Finding a target effective hole mass among crystals of space group P3m1

The task is to find which of 8 crystals of space group P3m1 has an effective hole mass of 0.81 mₑ, within 0.03 mₑ. We calculate the effective hole mass for one candidate at a time with optB86b-vdW in VASP 6.6.1. All structures used here were first relaxed with PBE+D3(BJ). Here are the minimum direct gaps of the candidates, all from earlier calculations.

| candidate | minimum direct gap (eV) |
|---|---|
| In4Se3S | 0.319 |
| Ga3InSe4 | 0.481 |
| Ga3InSe3S | 0.682 |
| Ga4Se3S | 0.829 |
| WMoSe2S2 | 1.456 |
| Ga3InSe2S2 | 0.911 |
| Al4Se3S | 2.215 |
| W4Te3Se5 | 1.008 |

We can use a trend from earlier results here. For crystals of space group P3m1, those with a larger minimum direct gap mostly also have a larger effective hole mass.

The search begins with Ga3InSe3S. Its effective hole mass is 0.24 mₑ.

To bring the result up, we choose WMoSe2S2, whose minimum direct gap of 1.456 eV is larger. Its result is 0.81 mₑ.

Its value is close enough to 0.81 mₑ, which makes it the crystal we wanted. The search took two runs.